Calculations with rVV10 in the unnamed code are used to find, among 12 crystals that contain selenium, a crystal with a mean nearest-neighbour distance of 2.679 Å, within 0.010 Å. The candidates are treated one at a time. The table below gives the mean atomic mass of the candidates, known before the search begins.

```
candidate     structure  mean atomic mass (u)
ZrWSe3S            P3m1                    91
GaGe2SbSe5         P3m1                    81
Ti2MoSe2S4         P3m1                    53
PtSe2O5            C2/c                    54
NbMoSeS3             Pm                    61
Ge2Pb2TeSe2S         Pm                   110
GaInGe2Se5         P3m1                    81
HfSe2          P6_3/mmc                   112
VSe2              P-3m1                    70
Re2W2Te7Se         P3m1                   143
GeBiSbSe4           R3m                   103
In8MoSe6S          P3m1                    95
```

The choice of candidates draws on earlier results for crystals that contain selenium, which indicate that a higher mean atomic mass mostly goes together with a larger mean nearest-neighbour distance.

The first candidate is GeBiSbSe4, with a mean nearest-neighbour distance of 2.855 Å. The result is above the target, which points to a crystal with a lower mean atomic mass. For ZrWSe3S, with a mean atomic mass of 91 u, the value obtained is 2.610 Å. A linear estimate from the last two results puts the target near a mean atomic mass of 94 u. The closest remaining candidate is In8MoSe6S (95 u), which yields 2.679 Å. In8MoSe6S meets the target with 2.679 Å, after three runs.